## Screening of crystals with the cubic perovskite structure for a target bulk modulus

A bulk modulus of 146.3 GPa, within 5.0 GPa, is sought among 9 crystals with the cubic perovskite structure. For this purpose, the candidates are calculated individually with the chgnet package at the CHGNet 0.3.0 level. The mean nearest-neighbour distance of each candidate, known from earlier calculations, is listed in the following table.

| candidate | mean nearest-neighbour distance (Å) |
|---|---|
| PbZrO3 | 2.280 |
| BaZrO3 | 2.304 |
| CsGeCl3 | 2.899 |
| CsGeBr3 | 3.032 |
| CsMnF3 | 2.370 |
| SrRuO3 | 2.157 |
| BaSnO3 | 2.267 |
| SrNbO3 | 2.213 |
| BaTaO3 | 2.237 |

Among crystals with the cubic perovskite structure, earlier results indicate that the bulk modulus is mostly lower where the mean nearest-neighbour distance is larger. This trend was used in selecting candidates.

1. The first candidate is CsMnF3, for which a bulk modulus of 64.0 GPa is obtained.
2. As the value falls short of the target, a candidate with a smaller mean nearest-neighbour distance is chosen, namely SrNbO3 (2.213 Å), which yields 160.8 GPa.
3. A linear estimate from the two most recent results points to a mean nearest-neighbour distance of about 2.237 Å. The nearest remaining candidate is BaTaO3, with 2.237 Å, for which 141.8 GPa is obtained.

This is within the tolerance of the target, 146.3 GPa, and this crystal is therefore identified as the one sought. The search ended after three runs.